We search 13 films with (11-20) faces for an ionisation energy of 6.12 eV, within 0.10 eV. Candidates are calculated one by one with PBEsol in VASP. Before these calculations, each structure was relaxed with PBE.

From earlier calculations, the candidates have these band gaps:

```
candidate          crystal structure    film  band gap (eV)
Sc2SeC(11-20)                   R-3m   3.5 Å            1.5
CuAgCl2(11-20)                  P3m1   7.9 Å            1.3
LuF3(11-20)                    P-3m1   3.9 Å            7.4
AlInS3(11-20)                    R3c   6.4 Å            1.2
CdHgSeS(11-20)                  P3m1   6.5 Å            1.4
YAl2InN4(11-20)                 P3m1   8.5 Å            1.3
LiNbO3(11-20)                    R3c   7.8 Å            3.0
GaIn2Sb2As(11-20)               P3m1   9.0 Å            0.7
LiTaO3(11-20)                    R3c  10.4 Å            3.4
InBP2(11-20)                     R3m   7.4 Å            0.6
BP(11-20)                       R-3m   6.4 Å            0.4
LiGaSe2(11-20)                   R3m   8.1 Å            1.3
CdS(11-20)                  wurtzite   8.4 Å            1.8
```

In films with (11-20) faces, a larger band gap tends to come with a higher ionisation energy. Earlier results show this, and it steers the next pick.

First comes LiTaO3(11-20), with a result of 6.70 eV.

The result exceeds the target, so a smaller band gap is needed. LiNbO3(11-20) has 3.0 eV and gives 7.23 eV.

The rule of thumb failed for LiNbO3(11-20). Its result is further from the target, so band gap is not the whole story. The search continues. We need to come down, so we choose Sc2SeC(11-20), whose band gap is smaller, at 1.5 eV. This gives 4.29 eV.

With a straight line through the last two results, we expect the target near a band gap of 2.4 eV. We take CdS(11-20) (1.8 eV) and get 6.15 eV.

So this crystal is the one. The search took four runs.